The aim is to find the pressure at which the volume per atom of SnPbSb2 (R3m) reaches 37.29 Å³, within 0.30 Å³. This is determined from PBE+D3(BJ) calculations in VASP 6.6.1. No runs can be made at settings other than 0, 1, 2 and 3 GPa.

The initial run is at 0 GPa. It gives 40.06 Å³.

The value so far is too high. Since pressure lowers the volume per atom, the next setting is 1 GPa, which gives 38.60 Å³.

The linear estimate from the last two runs is about 1.9 GPa. The closest setting that can be run is 2 GPa, and it gives 37.35 Å³.

This meets the target within the tolerance. The search ends after three runs.